**Identifying a crystal with the target mean nearest-neighbour distance among crystals of three elements**

The aim is to find, among 16 crystals of three elements, a crystal whose mean nearest-neighbour distance is within 0.0400 Å of 2.6061 Å. Each candidate is calculated in turn with PET-OMat-S in UPET 0.3.1.

Known values of mean atomic mass for the candidates are given below.

<table>
<tr><th>candidate</th><th>structure</th><th>mean atomic mass (u)</th></tr>
<tr><td>TaCu2Ru</td><td>P4/mmm</td><td>102.28</td></tr>
<tr><td>AlSn3N</td><td>Pm-3m</td><td>79.42</td></tr>
<tr><td>Cr3CoAs4</td><td>P2/m</td><td>64.33</td></tr>
<tr><td>Zr3Hf2N5</td><td>C2/m</td><td>70.07</td></tr>
<tr><td>CoMoGe</td><td>P-62m</td><td>75.84</td></tr>
<tr><td>IrMoO4</td><td>P2_1/c</td><td>58.69</td></tr>
<tr><td>HfTiGe2</td><td>Pmma</td><td>92.90</td></tr>
<tr><td>GeSn2C5</td><td>P3m1</td><td>46.26</td></tr>
<tr><td>Au5Pd3Sn8</td><td>P-3m1</td><td>140.86</td></tr>
<tr><td>NaNbO3</td><td>cubic perovskite</td><td>32.78</td></tr>
<tr><td>CoNi2Si6</td><td>I4/mmm</td><td>38.31</td></tr>
<tr><td>V3In3N8</td><td>P-6</td><td>43.52</td></tr>
<tr><td>HfTaGe</td><td>I4/mmm</td><td>144.02</td></tr>
<tr><td>In2GeS4</td><td>I-4m2</td><td>61.50</td></tr>
<tr><td>CoNiSi</td><td>P3m1</td><td>48.57</td></tr>
<tr><td>NbAlC2</td><td>P-6</td><td>35.98</td></tr>
</table>

The choice uses the trend found earlier for crystals of three elements: a higher mean atomic mass mostly comes with a larger mean nearest-neighbour distance.

We start with CoNiSi, whose mean nearest-neighbour distance comes out as 2.3268 Å. This is too low, so a crystal with a higher mean atomic mass follows: AlSn3N (79.42 u), which gives 2.5845 Å. It is thus the crystal sought, identified after two runs.